Using HSE06@PBE in GPAW, we calculate the ionisation energy of 8 sheets that contain silicon one by one until one reaches 7.99 eV within 0.08 eV. The structures used here had been relaxed with PBE+D3(BJ).

The table lists the band gap of each candidate as obtained in earlier calculations.

| candidate | form | band gap (eV) |
|---|---|---|
| SiS2 | 2 layers | 4.3 |
| SiP | 2 layers | 2.1 |
| Si2CO2 | 3 layers | 4.0 |
| SiGeP2 | single layer | 2.4 |
| SiGe2P3 | single layer | 2.5 |
| SiSn3S8 | single layer | 2.0 |
| SiGe5P6 | single layer | 2.4 |
| Hg2SiO4 | single layer | 4.5 |

In earlier results for sheets that contain silicon, the ionisation energy is mostly higher where the band gap is larger. This is used to pick candidates.

Run 1, SiGe5P6: 6.00 eV.

Since the value is too low, we pick Hg2SiO4, whose band gap is larger at 4.5 eV. The result is 7.98 eV.

This is the crystal that was looked for, and the search ends.